For ScBiO3 (R3c), the biaxial strain in the (0001) plane is varied until the mean nearest-neighbour distance comes to 2.0958 Å within 0.0004 Å, with each run calculated by PBEsol in GPAW 26.7.0. For now, the runs are limited to the settings -1.5, -1, -0.5 and 0 %.

The search begins at 0 %, which gives 2.1011 Å.
So far the result is too high. It is known that stretching a crystal usually moves its atoms apart. Following this, the search moves to -0.5 % and obtains 2.0985 Å.
Next, -1 % is chosen as the setting nearest to -1.02 %, where a straight line through the last two runs meets the target. It gives 2.0956 Å.
With this result inside the tolerance, no further runs are needed.